This section determines the biaxial strain in the (001) plane at which CdS (zinc blende) attains a volume per atom of 25.171 Å³, within 0.050 Å³, using Stillinger-Weber calculations carried out in LAMMPS. Calculations are available at 0, +1, +2 and +3 % and at no other settings.

At 0 %, the starting point, the result is 24.833 Å³. So far the result is too low. It is known that stretching a crystal usually gives it more volume, and this points the search toward +2 %. The value there is 25.472 Å³. A straight line through the last two runs reaches the target at about +1.1 %. The nearest available setting is +1 %, which gives 25.155 Å³. Since this falls within the tolerance, the search is complete.